To find the pressure at which the lattice parameter c of Ti (hcp) comes to 4.492 Å (within 0.008 Å), I did a series of PBEsol calculations with Quantum ESPRESSO. Runs are possible at 0, 4, 8, 12 and 16 GPa and at no setting in between.

First I tried 0 GPa and got 4.585 Å.

With the current value too high, and given that pressure usually shortens the lattice parameters, the sensible next step was 8 GPa. It produced 4.497 Å. This lands close enough to the target of 4.492 Å, and the search ended after two runs.